# A crystal with a chosen longitudinal speed of sound from among crystals of space group Cm

This search covers 11 crystals of space group Cm and targets a longitudinal speed of sound of 4.247 km/s within 0.100 km/s. The longitudinal speed of sound is calculated for each candidate in turn, with PBEsol in VASP 6.6.1.

Earlier calculations give the volume per atom of each candidate, listed below.

<table>
<tr><th>candidate</th><th>volume per atom (Å³)</th></tr>
<tr><td>TaNbP4</td><td>15.6</td></tr>
<tr><td>ZnIn2SeS3</td><td>24.2</td></tr>
<tr><td>ZnCd3Te2SeS</td><td>28.6</td></tr>
<tr><td>Ca2Mg3CdSb4</td><td>27.8</td></tr>
<tr><td>Mg2Zn4Te3S3</td><td>24.8</td></tr>
<tr><td>SiGe</td><td>21.3</td></tr>
<tr><td>Na2CdSnSe3S</td><td>29.2</td></tr>
<tr><td>Al6SbAs4P</td><td>23.4</td></tr>
<tr><td>Li4SiGeO6</td><td>10.2</td></tr>
<tr><td>Al2GaAsP2</td><td>21.2</td></tr>
<tr><td>TaNbP2</td><td>15.5</td></tr>
</table>

For crystals of space group Cm, earlier results suggest that the longitudinal speed of sound is mostly lower where the volume per atom is larger, and the search follows this trend.

ZnCd3Te2SeS comes first, and its longitudinal speed of sound is 3.616 km/s. The value is too low, and Mg2Zn4Te3S3, having a smaller volume per atom of 24.8 Å³, is therefore examined. It gives 4.296 km/s. This is the crystal we were after, which completes the search.